A target volume per atom among crystals of two elements

Out of 11 crystals of two elements, we want the one with a volume per atom of 45.0 Å³, within 1.0 Å³. Candidates are calculated in turn with PBE+D3+SOC, using SIESTA. For all candidates the mean atomic mass is known in advance:

| candidate | structure | mean atomic mass (u) |
|---|---|---|
| TeI2 | rutile | 127.1 |
| CdBr2 | P6_3mc | 90.7 |
| AlSb | zinc blende | 74.4 |
| AlAs | zinc blende | 51.0 |
| CdCl2 | P6_3mc | 61.1 |
| CdI2 | P6_3mc | 122.1 |
| CsCl | rock salt | 84.2 |
| K2Se | antifluorite | 52.4 |
| KCl | rock salt | 37.3 |
| AlP | zinc blende | 29.0 |
| AlN | zinc blende | 20.5 |

Among crystals of two elements, a higher mean atomic mass has mostly gone with a larger volume per atom in earlier results. That guides which candidate we try. First up is AlN, which gives 10.6 Å³. Too low. We move to a higher mean atomic mass and take TeI2, with 127.1 u, which gives 45.9 Å³. The search stops with this crystal, since it is the one we were looking for.